**Tuning the mean nearest-neighbour distance of FeB4 (Pnnm) by pressure**

This section determines the pressure at which the mean nearest-neighbour distance of FeB4 (Pnnm) reaches 1.7642 Å, within 0.0007 Å, using RPBE calculations in Quantum ESPRESSO. Calculations are available only at the settings 0, 2.5, 5, 7.5 and 10 GPa.

A first calculation at 7.5 GPa yields 1.7571 Å. It is known that pressure usually brings the atoms closer together. As the result so far is too low, the search moves to 2.5 GPa, where the value is 1.7642 Å. The target of 1.7642 Å is thereby met within the tolerance, and the search ends after two runs.